This section describes a search among 9 point defects in crystals that contain scandium for a change in volume per atom of −9.682 % (tolerance 0.100 %). Candidates were calculated sequentially with rev-vdW-DF2 in Quantum ESPRESSO.

The distance to the site's neighbours of each candidate, as known from earlier calculations, is listed in the table below.

| candidate | crystal structure | defect | mean distance to neighbours (Å) |
|---|---|---|---|
| ScGe2BiTe5 | R3m | 12.5% Al | 2.736 |
| Sc4GeTe7 | P-3m1 | Sb-doped, cell of 36 atoms | 2.967 |
| ScGe2SbSe5 | P3m1 | 5% Cl | 2.666 |
| Sc2Ge2Te5 | P-3m1 | Ga-doped, cell of 36 atoms | 2.998 |
| Sc2Ge2S5 | P-3m1 | Mg-doped, cell of 36 atoms | 2.737 |
| ScGe2SbTe5 | P3m1 | 20% I | 3.231 |
| Sc2GeTe4 | R3m | 25% P | 2.479 |
| Sc2GeSb2Se7 | P-3m1 | 14.3% I | 3.421 |
| ScInGe2Te5 | P3m1 | 20% Sb | 2.713 |

Earlier results for point defects in crystals that contain scandium show that those with a larger distance to the site's neighbours mostly have a larger change in volume per atom, and this trend was used to guide the choice of candidates.

1. The first candidate is Sb-doped Sc4GeTe7, for which the change in volume per atom comes out at −0.843 %.
2. The value lies above the target. The next candidate, ScGe2SbSe5 with 5% Cl, has a smaller distance to the site's neighbours of 2.666 Å and yields 0.575 %.
3. The result for ScGe2SbSe5 with 5% Cl moved away from the target, contrary to the rule of thumb, so the distance to the site's neighbours is evidently not the only factor. Being above the target, this result points to a smaller distance to the site's neighbours. Sc2GeTe4 with 25% P, with 2.479 Å, was therefore calculated next and gives −9.661 %.

The search thus ends with this crystal, whose value agrees with the target of −9.682 % within the tolerance.